Looking for a transverse speed of sound of 2.14 km/s within 0.05 km/s among 13 crystals that contain antimony, calculating one candidate at a time with PBEsol in SIESTA. Below is the volume per atom per candidate, as found in earlier calculations.

```
candidate              volume per atom (Å³)
Al3SbP2 (P3m1)                       23.486
SbO2 (fluorite)                      12.408
PbSbAsO6 (P312)                      13.972
KSnSb (P6_3mc)                       35.915
YSb (NiAs type)                      29.616
InAlSb2 (P-4m2)                      32.196
LiZnSb (half-Heusler)                20.702
GaSb (zinc blende)                   29.063
GaIn2Sb2As (Imm2)                    30.695
In5Sb3As2 (I-4m2)                    32.541
Li2Zn2SbP (P-4m2)                    17.995
In2SbAs (P-4m2)                      31.871
YSb (zinc blende)                    40.383
```

For crystals that contain antimony, past results show volume per atom and transverse speed of sound mostly moving in opposite directions: a larger volume per atom, a lower transverse speed of sound. That steers the search.

The first run is PbSbAsO6, giving 2.73 km/s. Too high, so we chose LiZnSb, with a larger volume per atom of 20.702 Å³. It gives 2.46 km/s. Going by a linear estimate, the target sits at a volume per atom of about 28.678 Å³. We ran GaSb (29.063 Å³), the closest left, and got 2.34 km/s. Since the value exceeds the target, the next candidate is In2SbAs, whose volume per atom is larger at 31.871 Å³. Its result is 2.01 km/s. The linear estimate points to a volume per atom of about 30.765 Å³. Closest among the rest is GaIn2Sb2As, with 30.695 Å³. Result: 2.11 km/s. Good enough. GaIn2Sb2As comes out at 2.11 km/s, so we stop here after five runs.